Using PET-OMAD-S in UPET 0.3.1, we look through 11 crystals that contain germanium one by one for an elastic constant C11 of 211.8 GPa, within 9.0 GPa.

Earlier calculations provide the volume per atom for every candidate, shown here.

| candidate | volume per atom (Å³) |
|---|---|
| SiGe2 (I4_1/amd) | 21.694 |
| YRu2Ge2 (I4/mmm) | 17.282 |
| CdGeO3 (R-3) | 11.372 |
| ZnCu2GeSe4 (I-42m) | 21.380 |
| Pt3Ge (Cu3Au type) | 14.954 |
| Ti3AlGe (Pm-3m) | 19.898 |
| SrLaGe4 (P6/mmm) | 24.066 |
| SrCuPdGe2 (I-4m2) | 18.729 |
| HfGeSnC (P3m1) | 19.174 |
| Mg2SiGeSe6 (R3) | 21.642 |
| ZnCu2GeTe4 (I-42m) | 26.779 |

For crystals that contain germanium, previous results suggest that the elastic constant C11 is usually lower when the volume per atom is larger. This steers the search.

The first candidate is SrCuPdGe2, and its elastic constant C11 comes out as 140.2 GPa. This is below the target, so we move to a crystal with a smaller volume per atom, namely Pt3Ge (14.954 Å³), which gives 302.7 GPa. The linear estimate from the last two results is a volume per atom of about 17.066 Å³. The closest remaining candidate is YRu2Ge2, at 17.282 Å³, which gives 212.0 GPa. With 212.0 GPa, YRu2Ge2 meets the target of 211.8 GPa, after three runs in total.